Our task is to find the biaxial strain in the (001) plane that brings the band gap of ZnSe (zinc blende) to 1.214 eV, within 0.020 eV. Each trial is a calculation with WC, run in SIESTA 5.4.2. Runs can only be made at 0, +1.2, +2.4 and +3.6 %.

The first run, at +2.4 %, gives 1.123 eV.

That is too low. One run does not show which way to go, so a second run follows at +3.6 %. It gives 1.028 eV.

The last two runs define a straight line. It meets the target at about +1.3 %, so we take the nearest setting, +1.2 %. The result is 1.224 eV.

At +1.2 % we obtain 1.224 eV, and the target is met. In total the search took three runs.

All runs mentioned above are shown in the table below. Their order follows the order of the work.

```json
[
  {"strain (%)": 2.4, "band gap (eV)": 1.123},
  {"strain (%)": 3.6, "band gap (eV)": 1.028},
  {"strain (%)": 1.2, "band gap (eV)": 1.224}
]
```